The question is which of 11 crystals of two elements reaches a band gap of 3.92 eV, within 0.10 eV. I compute the candidates one by one with B3LYP in the unnamed code.

Each candidate's mean atomic mass is known beforehand and appears below.

```
candidate	structure	mean atomic mass (u)
GaN	zinc blende	42
Rb2S	antifluorite	68
YN	zinc blende	51
Li2S	antifluorite	15
LaBr3	P6_3/m	95
LaN	rock salt	76
K2S	antifluorite	37
AlSb	zinc blende	74
HgF2	fluorite	80
BeO	wurtzite	13
Na2S	antifluorite	26
```

I chose candidates with this in mind: among crystals of two elements, earlier results show that the band gap is mostly smaller where the mean atomic mass is higher.

1. Starting with GaN, I obtain a band gap of 3.25 eV.
2. Too low, so next comes K2S with a lower mean atomic mass of 37 u, giving 3.56 eV.
3. From a straight line through the last two points, the target should lie at a mean atomic mass of about 31 u. Among the remaining crystals, Na2S at 26 u is closest. It gives 3.92 eV.

So this crystal is the one I was looking for, found after three runs.